# Data for Ti2GeC (P6_3/mmc): uniaxial stress against strain along [0001] under uniaxial stress

Calculations with r2SCAN in the unnamed code were used to determine the strain along [0001] under uniaxial stress at which the uniaxial stress of Ti2GeC (P6_3/mmc) reaches 3.9 GPa, within 0.4 GPa. No settings other than -1.5, -0.75, +0.75 and +1.5 % were considered in the calculations.

First, a run at -1.5 % is performed, giving -4.2 GPa.

The next run used -0.75 %, which gave -2.0 GPa. This setting was chosen on the side indicated by physics, since more stretching needs more tensile stress and the preceding value was too low.

A straight line through the last two runs reaches the target at about +1.26 %. The nearest available setting is +1.5 %, which gives 3.8 GPa.

The target 3.9 GPa is thereby reached within the tolerance, and no further runs were made.

All runs described above are listed in the table below, in the order in which they were carried out.

```
strain (%),uniaxial stress (GPa)
-1.5,-4.2
-0.75,-2.0
1.5,3.8
```